The runs below search 17 crystals of three elements for one with a formation energy of −0.99 eV/atom, within 0.10 eV/atom. Candidates are taken in turn, and each is calculated with SevenNet-0 in SevenNet. The following table lists the candidates together with their mean atomic masses, which were available beforehand.

```json
[
  {"candidate": "LiNbO3", "structure": "C2/m", "mean atomic mass (u)": 30},
  {"candidate": "CaCuSi", "structure": "P-62m", "mean atomic mass (u)": 44},
  {"candidate": "ScInCu2", "structure": "Heusler", "mean atomic mass (u)": 72},
  {"candidate": "Sc4InN5", "structure": "R-3m", "mean atomic mass (u)": 36},
  {"candidate": "NaYF4", "structure": "R-3m", "mean atomic mass (u)": 31},
  {"candidate": "InCuO2", "structure": "R3m", "mean atomic mass (u)": 53},
  {"candidate": "Ti3SiSe8", "structure": "C2/m", "mean atomic mass (u)": 67},
  {"candidate": "ZnPt3O6", "structure": "Cmmm", "mean atomic mass (u)": 75},
  {"candidate": "Si3GeO8", "structure": "P-4m2", "mean atomic mass (u)": 24},
  {"candidate": "HfTa5C6", "structure": "C2/m", "mean atomic mass (u)": 96},
  {"candidate": "Ir4Si3Ge", "structure": "R3", "mean atomic mass (u)": 116},
  {"candidate": "GaInO3", "structure": "R3m", "mean atomic mass (u)": 47},
  {"candidate": "Si3SnO8", "structure": "C2", "mean atomic mass (u)": 28},
  {"candidate": "Zr3NbO8", "structure": "R-3m", "mean atomic mass (u)": 41},
  {"candidate": "TaNb4Ru5", "structure": "C2/m", "mean atomic mass (u)": 106},
  {"candidate": "SiGeO4", "structure": "P2_1/c", "mean atomic mass (u)": 27},
  {"candidate": "Ca4As2S", "structure": "P3m1", "mean atomic mass (u)": 49}
]
```

In earlier results for crystals of three elements, a higher formation energy mostly appears together with a higher mean atomic mass, and the search used this relation to decide which candidates to calculate. The search begins with Ca4As2S, and the calculation gives −1.11 eV/atom. To bring the value up, the search turns to InCuO2, which has a higher mean atomic mass of 53 u. Its result is −0.92 eV/atom. This crystal is the one that was looked for, and the search stopped here.